**Selecting from crystals that contain oxygen by mean nearest-neighbour distance**

Sought: a crystal among 11 crystals that contain oxygen with a mean nearest-neighbour distance of 2.0184 Å, to within 0.0100 Å. Calculations use r2SCAN in the unnamed code, one candidate after another. Already available for each candidate is its mean atomic mass, as follows.

```json
[
  {"candidate": "AlFeO3 (R32)", "mean atomic mass (u)": 26.2},
  {"candidate": "MgCd3Cu2O6 (P31m)", "mean atomic mass (u)": 48.7},
  {"candidate": "LiO (P4_2/mmc)", "mean atomic mass (u)": 11.5},
  {"candidate": "ZnHgO2 (P3m1)", "mean atomic mass (u)": 74.5},
  {"candidate": "KLaRu2O6 (Amm2)", "mean atomic mass (u)": 47.6},
  {"candidate": "GaIn3O6 (R-3)", "mean atomic mass (u)": 51.0},
  {"candidate": "Ba3P2O8 (R-3m)", "mean atomic mass (u)": 46.3},
  {"candidate": "HfTi2PbO6 (P4/mmm)", "mean atomic mass (u)": 57.7},
  {"candidate": "LuScV2O8 (I-4m2)", "mean atomic mass (u)": 37.5},
  {"candidate": "Ba2GaSbO6 (P4/mmm)", "mean atomic mass (u)": 56.2},
  {"candidate": "WSnO5 (I4mm)", "mean atomic mass (u)": 54.6}
]
```

For crystals that contain oxygen, earlier results show that the mean nearest-neighbour distance is mostly larger when the mean atomic mass is higher, so the next candidate is chosen with that in mind.

Ba3P2O8 comes first. Its mean nearest-neighbour distance is 1.8077 Å.

The result is too low. Next is ZnHgO2, whose mean atomic mass is higher at 74.5 u, and it gives 2.0232 Å.

It is therefore the crystal that was sought, and no further candidates need checking.